This search asks which biaxial strain in the (100) plane gives Sr2TiRuO6 (I4/m) a volume per atom of 12.60 Å³, with a tolerance of 0.01 Å³. The answer comes from a series of calculations with MACE-MPA-0 in MACE 0.3.16. Only -0.5, 0, +0.5 and +1 % are available as settings for the runs, and any answer must be chosen from among them.

To get started, we calculate at 0 % and obtain 12.47 Å³. Because the current value is too low, we need to push it the other way. Here a basic physical fact helps: stretching a crystal usually gives it more volume. Following it, we choose +1 % and obtain 12.60 Å³. The result lies within the tolerance, which means the search is finished. Reaching 12.60 Å³ took two runs.